## Screening crystals of the Cu3Au type for a prescribed minimum optical phonon frequency

Among 8 crystals of the Cu3Au type, we look for one with a minimum optical phonon frequency of 63 cm⁻¹ within 4 cm⁻¹. The minimum optical phonon frequency is calculated for one candidate at a time with r2SCAN in VASP 6.6.1. The table below gives the mean nearest-neighbour distance of each candidate. All values come from earlier calculations.

```
candidate  mean nearest-neighbour distance (Å)
Fe3Pt                                     2.65
NiPt3                                     2.73
Al3Pt                                     2.75
GaFe3                                     2.57
TaPd3                                     2.79
LuGa3                                     2.95
Ni3Pd                                     2.55
CaBi3                                     3.52
```

Among crystals of the Cu3Au type, a larger mean nearest-neighbour distance mostly goes with a lower minimum optical phonon frequency. This is known from earlier results. We use it to choose the next candidate. The search starts with GaFe3, which gives 202 cm⁻¹. Too high a result calls for a larger mean nearest-neighbour distance. The candidate CaBi3, at 3.52 Å, gives 57 cm⁻¹. Too low a result calls for a smaller mean nearest-neighbour distance. The candidate LuGa3, at 2.95 Å, gives 89 cm⁻¹. By the search rule and the results so far, the wanted crystal should have a mean nearest-neighbour distance from 2.95 Å to 3.52 Å. Among the untried candidates, none has a mean nearest-neighbour distance in this range. The search therefore ends here. The closest result is 57 cm⁻¹, obtained for CaBi3.